The task was to set the biaxial strain in the (001) plane so that GaBAs2 (P-4m2) had a density of 5.26 g/cm³, within 0.02 g/cm³. Calculations with MS2 in GPAW 26.7.0 answered it. The answer had to come from runs at -2.4, -1.2, 0, +1.2 and +2.4 %. Those were the only settings allowed.

The search began at -2.4 %, which gave 5.51 g/cm³.
We had a value that was too high. The physics was clear: stretching a crystal usually lowers its density. So 0 % came next. Its result was 5.33 g/cm³.
Fitting a straight line to the last two points gave about +0.9 %. At +1.2 %, the nearest available setting, the value was 5.25 g/cm³.
The result was close enough to the target of 5.26 g/cm³. The search ended after three runs.